**Reaching a chosen density in BaTiO3 (P4mm) by adjusting pressure**

Our aim is to tune the pressure until the density of BaTiO3 (P4mm) equals 6.30 g/cm³ within 0.02 g/cm³, with every step computed using PBEsol in CP2K. Runs can be made at 0, 2, 4 and 8 GPa, but not at values in between or beyond these.

A first calculation at 4 GPa returns 6.15 g/cm³.

The result up to this point is too low. It is known that pressure raises the density, so the setting has to be shifted accordingly, and with 8 GPa the calculation gives 6.30 g/cm³.

That is within the tolerance around the target of 6.30 g/cm³, which brings the search to an end.